The aim is to find, among 14 films with (110) faces, one with an ionisation energy of 4.492 eV, within 0.090 eV. Candidates are calculated one after the other with PBE in Quantum ESPRESSO. Each candidate has a band gap from earlier calculations. These are listed below.

| candidate | crystal structure | film | band gap (eV) |
|---|---|---|---|
| SiC(110) | zinc blende | 10.8 Å, H-capped | 1.83 |
| AgPS3(110) | C2/m | 22.6 Å | 1.36 |
| Zn3SO2(110) | Cmc2_1 | 15.5 Å | 1.56 |
| ScAl2GaN4(110) | P4mm | 8.6 Å | 1.09 |
| LiBO2(110) | I-42d | 8.9 Å | 5.49 |
| CsI(110) | CsCl type | 13.2 Å | 3.34 |
| Mg3Zn2O5(110) | I4/mmm | 6.4 Å | 2.10 |
| SrCa2F6(110) | Immm | 6.5 Å | 6.37 |
| BaCl2(110) | fluorite | 10.3 Å | 4.78 |
| NaCl(110) | rock salt | 8.1 Å | 4.31 |
| BN(110) | zinc blende | 10.3 Å | 2.49 |
| AgGaS2(110) | I-42d | 4.1 Å | 2.43 |
| SnPbTe2(110) | P4/mmm | 13.0 Å | 0.74 |
| InAs(110) | zinc blende | 8.7 Å | 0.77 |

For films with (110) faces, earlier results link a larger band gap to a higher ionisation energy in most cases. Candidates are chosen with this in mind.

1. The search starts with BN(110), which gives 6.633 eV.
2. The value is too high. The candidate InAs(110) has a smaller band gap, 0.77 eV, and its result is 4.898 eV.
3. Too high. A crystal with a smaller band gap is chosen, SnPbTe2(110) (0.74 eV), and gives 4.295 eV.

The search ended without a match. From the results so far and the search rule, the wanted crystal should have a band gap between 0.74 eV and 0.77 eV. No untried candidate lies in that range. Closest result: SnPbTe2(110), with 4.295 eV.